The question was at which pressure the isotopically pure lattice thermal conductivity at 300 K of CdSe (zinc blende) would be 8.5 W/(m K), with a tolerance of 0.2 W/(m K). It was answered by runs with PET-OMat-S in UPET 0.3.1. Only the settings 0, 1.5, 3 and 4.5 GPa were open to calculation.

A first calculation at 0 GPa yielded 10.7 W/(m K).

At the outermost setting, the first run had returned a value above the target. The search continued on the one remaining side with 3 GPa, which gave 8.4 W/(m K).

The target of 8.5 W/(m K) was thereby met within the tolerance, and the search ended after two runs.